The question is which of 13 films that contain gallium has an electron affinity of 4.5 eV, within 0.1 eV. The electron affinity is calculated one candidate at a time with PBE in VASP. Structural relaxation was done separately, using r2SCAN. The table below gives the band gap of each candidate, taken from earlier calculations.

```
candidate          crystal structure    film  band gap (eV)
GaAlN2(100)                    P-4m2  14.1 Å           2.09
GaCuS2(110)                    I-42d  11.3 Å           1.39
AlGaAsP(010)                      Cm  17.7 Å           1.04
Li3Al2GaO6(010)                 C2/m   4.3 Å           2.46
AlGaIn3Sb5(11-20)                R3m   6.8 Å           0.23
Ga3In3Sb2As4(010)                 Cm  19.2 Å           0.27
Sc2GaN3(100)                  Cmc2_1  16.1 Å           1.04
Sr2TaGaO6(100)                  I4/m  11.1 Å           3.26
Al2GaAs3(010)                   Imm2  12.1 Å           1.07
AlGa4As5(100)                   Imm2   8.1 Å           1.08
GaAs(10-10)                 wurtzite  13.7 Å           0.84
AlGa3As2P2(010)                   Cm   9.8 Å           0.91
Sc4AlGaN6(010)                  C2/m  13.8 Å           0.64
```

Earlier results for films that contain gallium show that those with a larger band gap mostly have a smaller electron affinity. This trend guides the choice of candidates.

1. First, GaAlN2(100) is calculated. The result is 3.5 eV.
2. This is too low. A crystal with a smaller band gap is next: AlGaAsP(010), with 1.04 eV. It gives 4.2 eV.
3. A straight line through the last two results puts the target at a band gap of about 0.59 eV. Of the crystals left, Sc4AlGaN6(010) comes nearest with 0.64 eV, and it gives 2.7 eV.
4. The result for Sc4AlGaN6(010) moved away from the target, against the rule of thumb. So band gap is not all that counts. Since the result is too low, I moved to AlGaIn3Sb5(11-20), whose band gap is smaller at 0.23 eV, and this gives 4.5 eV.

This crystal fulfils the target of 4.5 eV. The search is complete.